Adjusting the share of Rh replaced by Cu to set the lattice parameter a of Rh (fcc)

We sought the share of Rh replaced by Cu at which Rh (fcc) had a lattice parameter a of 3.8037 Å, within 0.0100 Å, and answered the question with PET-MAD-S 1.6 in UPET 0.3.1. Only the settings 0, 25, 75 and 100 % were open to calculation.

The first run, at 25 %, gave 3.7637 Å. The value was too low. Since one run alone did not indicate the direction, a second one followed at 0 %, giving 3.8031 Å. The result was therefore close enough to the target of 3.8037 Å, and no further runs were made.